The task is to determine the pressure that brings the lattice parameter c of AlInP2 (R3m) to 19.811 Å within 0.007 Å. All runs use MACE-MPA-0 in MACE 0.3.16. The set of permitted settings is 0, 0.5, 1 and 2 GPa. Runs outside this set are not possible.

The search starts at 0 GPa, which gives 19.847 Å.

Status: too high. Because pressure usually shortens the lattice parameters, the search moves to 1 GPa, which yields 19.771 Å.

The last two runs, joined by a straight line, give an estimate of about 0.47 GPa. The next run is at 0.5 GPa, the nearest setting available, and gives 19.809 Å.

This is within tolerance of the target, and the search ends.